**Reaching a target volume per atom in ZrMo3N4 (P-3m1) by varying the pressure**

To find the pressure at which ZrMo3N4 (P-3m1) has a volume per atom of 10.184 Å³, within 0.020 Å³, a series of PBEsol calculations was run in the unnamed plane-wave code. Runs can be performed at 0, 3, 6, 9 and 12 GPa, and at no settings in between.

Starting from 0 GPa, the first result is 10.278 Å³. At this point the result is too high. It is known that pressure lowers the volume per atom. This points the search toward 6 GPa, where the value is 10.103 Å³. A straight line through the last two runs reaches the target at about 3.2 GPa. The nearest available setting is 3 GPa, which gives 10.189 Å³. That value is close enough to the target of 10.184 Å³, and no further runs are needed.